Here the question is at what biaxial strain in the (0001) plane the volume per atom of TaWS4 (P-6m2) comes to 17.6 Å³ within 0.1 Å³, and it is answered by PBE+D3(BJ) calculations run in GPAW. At -1.5, 0, +1.5 and +3 %, and at no other setting, runs could be performed.

The first run, at 0 %, gives 18.1 Å³. The value obtained so far is too high. Since stretching a crystal usually gives it more volume, the next run uses -1.5 %, which gives 17.6 Å³. This lies within the tolerance, so the search ends here.